Objective: identify which of 15 crystals that contain titanium has an elastic constant C11 of 201 GPa, within 20 GPa. The elastic constant C11 is calculated for one candidate at a time with PET-OMat-S in UPET 0.3.1. Values of formation energy for all candidates are available from earlier calculations and are given in the table.

```
candidate	structure	formation energy (eV/atom)
TiNb2N3	I4/mmm	-1.21
TiMoN2	P-3m1	-1.01
Ti2NbSiC2	P-6m2	-0.78
YTiS3	cubic perovskite	-1.26
TiSi3Ge4	P-43m	0.23
TiNbC2	P-6m2	-0.15
TiAgIr2	P4/mmm	-0.29
TiCuRu2	P4/mmm	-0.18
TiTaC	R3m	-0.61
TiNbAl3Co3	P-4m2	-0.28
TiCuPbH6	F-43m	0.23
Ti4PdSi	P-6m2	-0.46
ZrTi3NbN5	I4mm	-1.58
Ti3Nb3SnSb	R3	-0.30
HfTi2C2N	P-3m1	-1.21
```

For crystals that contain titanium, earlier results indicate that formation energy and elastic constant C11 mostly move in opposite directions: a higher formation energy goes with a lower elastic constant C11. This relation is used to select candidates. The first candidate is TiCuPbH6. Its elastic constant C11 is 83 GPa. Since the value falls short of the target, the search moves to a lower formation energy. TiNbAl3Co3, at -0.28 eV/atom, gives 185 GPa. This is the crystal that was looked for. No further candidates are examined.